Exercise: setting the lattice parameter b of BaZrAg2Te4 (Cmm2) by changing the pressure

The goal is to find the pressure that brings the lattice parameter b of BaZrAg2Te4 (Cmm2) to 10.182 Å, with a tolerance of 0.020 Å. Each run is a PBE calculation in VASP. You can only run the calculation at the following settings: 0, 1, 2 and 4 GPa.

Our first run is at 0 GPa. The result is 10.636 Å. We move to 2 GPa, since the value so far is too high and pressure usually shortens the lattice parameters. This run gives 10.387 Å. From a straight line through the last two points, the target should lie near 3.6 GPa. The closest setting we can use is 4 GPa, and there the result is 10.180 Å. This is within the tolerance, so the search ends here.